Finding the biaxial strain in the (100) plane that gives Y3Sc2AlN6 (Cm) a chosen mean nearest-neighbour distance

Calculations with PBEsol in VASP 6.6.1 are used to find out at which biaxial strain in the (100) plane the mean nearest-neighbour distance of Y3Sc2AlN6 (Cm) equals 2.220 Å, within 0.001 Å. Only the following settings are available for runs: -0.8, 0, +0.8 and +1.6 %.

The run at −0.8 % comes first and gives 2.198 Å. At this stage the value is too low. Physics helps with the next step: stretching a crystal usually moves its atoms apart. We therefore choose +0.8 %, which gives 2.220 Å. This result is close enough to the target of 2.220 Å, and we stop here after two runs.